**Screening crystals that contain germanium for a chosen effective electron mass**

Which of 10 crystals that contain germanium has an effective electron mass of 0.26 mₑ, within 0.01 mₑ? The search answers this by calculating one candidate at a time with PBEsol in PySCF 2.15.1. A prior relaxation with r2SCAN provided the structures for these calculations. For each candidate, the band gap is already known from previous calculations. The table collects these values.

| candidate | band gap (eV) |
|---|---|
| TaIrGe (half-Heusler) | 0.900 |
| CsGeI3 (cubic perovskite) | 0.403 |
| CsGeCl3 (cubic perovskite) | 0.731 |
| GeC (P6_3mc) | 2.205 |
| AlGeP (P3m1) | 0.603 |
| CsGeI2Br (P4/mmm) | 0.395 |
| SiGe4SnN8 (Pm) | 1.983 |
| Sr2HfGeO6 (Fm-3m) | 4.472 |
| La6Ag2SiGeS14 (P3) | 1.797 |
| CsGeBr3 (cubic perovskite) | 0.440 |

The choice of candidates is guided by earlier results. For crystals that contain germanium, those with a larger band gap mostly have a larger effective electron mass.

Candidate 1 is CsGeI2Br, with an effective electron mass of 0.08 mₑ. This is below the target. The next crystal is La6Ag2SiGeS14, whose band gap of 1.797 eV is larger. It gives 0.85 mₑ. The straight line through the last two results points to a band gap of about 0.723 eV. The next candidate is CsGeCl3, at 0.731 eV. Its value is 0.15 mₑ. A straight line through the last two results puts the target at a band gap of about 0.899 eV. Among the remaining candidates, TaIrGe comes nearest, at 0.900 eV. It gives 0.26 mₑ. This is within the tolerance. This crystal is the one sought.